The task is to identify which of 9 crystals of space group P-6 that contain germanium reaches a density of 5.3 g/cm³ within 0.3 g/cm³. Calculations with SevenNet-0 in SevenNet treat one candidate at a time. The mean atomic mass of each candidate is already known and is listed below.

```
candidate    mean atomic mass (u)
Ti3V3Si2Ge                     47
Hf3Fe3GePb2                   132
Hf3Co3SiGe2                    98
Si3Ge3N8                       30
Co3Pd3Si2Ge                    69
Ti3Ir3Si2Ge                    94
Pt6Si2Ge                      144
Zr3Co3SiGe2                    69
Hf3Ge3N8                       62
```

Among crystals of space group P-6 that contain germanium, a higher mean atomic mass mostly goes with a higher density, according to earlier results. The search makes use of this.

Starting with Co3Pd3Si2Ge, the density is found to be 8.9 g/cm³.

Because the result is too high, Ti3V3Si2Ge is calculated next. Its mean atomic mass of 47 u is lower, and it yields 5.4 g/cm³.

This crystal matches the target 5.3 g/cm³, so the search stops here after two runs.